The search concerned 15 crystals that contain titanium. A density of states near the Fermi level of 0.36 states/eV per atom, with a tolerance of 0.01 states/eV per atom, was to be found, and the candidates were calculated one at a time at the OFR2 level with VASP. Structural relaxation had been performed with r2SCAN before the calculations reported here.

The mean atomic mass was available for every candidate in advance and is tabulated below.

| candidate | structure | mean atomic mass (u) |
|---|---|---|
| Ti4InGeC2 | P-6m2 | 50 |
| Ti2W2SiGe | P4mm | 94 |
| Ti5Al2C3 | R-3m | 33 |
| Zr2Ti2C3N | R-3m | 41 |
| Ti4InSnC2 | P-6m2 | 56 |
| TiAlCu2 | Heusler | 50 |
| Ti2SiGe3 | C2 | 57 |
| BaSrTiNbO6 | F-43m | 46 |
| Ti2V2SiGe | P4mm | 50 |
| TiTa2N3 | Amm2 | 75 |
| Ba2TiRuO6 | P4/mmm | 52 |
| Ti4AlInC2 | P-6m2 | 45 |
| Ti2Nb2CN3 | P4mm | 42 |
| TiCu7 | P-6m2 | 62 |
| Ca2Ti2O5 | P4/mmm | 28 |

Among crystals that contain titanium, a higher mean atomic mass has mostly been found together with a higher density of states near the Fermi level in earlier results. The choice of the next candidate is guided by this. The search was started with Ti5Al2C3. Its density of states near the Fermi level was found to be 0.33 states/eV per atom. A result below the target was obtained, so Zr2Ti2C3N was selected, having a higher mean atomic mass of 41 u. The calculation gave 0.24 states/eV per atom. Contrary to the rule of thumb, the result for Zr2Ti2C3N departed from the target. The mean atomic mass alone is thus insufficient as a guide, and the search was continued. Since the last result was too low, a candidate with a higher mean atomic mass was taken. For Ti2SiGe3 (57 u), 0.35 states/eV per atom was obtained. This crystal meets the tolerance and is recorded as the result of the search, which required three runs.